Calculations with B3PW91 in PySCF were used to find the biaxial strain in the (0001) plane giving Al2GaSb2As (P3m1) a band gap of 1.11 eV, within 0.01 eV. Before these calculations, the structures had been relaxed with PBE. Only the settings -2.25, -1.5, -0.75 and 0 % were available for the runs.

The search began at 0 %, which gave 1.07 eV. After the first run at an extreme setting gave a value that was too low, the search was limited to settings on one side. The result for -1.5 % was 1.15 eV. From the last two runs, a linear estimate pointed to about -0.75 %. At -0.75 %, the nearest setting available, the result was 1.11 eV. This was within the tolerance, and the search ended after three runs.

The following table lists the runs in the order they were made.

| strain (%) | band gap (eV) |
|---|---|
| 0 | 1.07 |
| -1.5 | 1.15 |
| -0.75 | 1.11 |